We want to find the pressure at which CaZn2As2 (P-3m1) has a minimum direct gap of 1.304 eV, give or take 0.010 eV. To find it, we run HSE06@PBE calculations in GPAW 26.7.0. All calculations start from crystal structures relaxed with PBEsol. The available settings are limited to 0, 2, 4 and 6 GPa.

The first calculation is done at 4 GPa. It comes out at 1.367 eV.
Since the value is too high and one run shows no direction, we add a run at 2 GPa. It comes out at 1.300 eV.
The result falls within the tolerance, so the search is finished after two runs.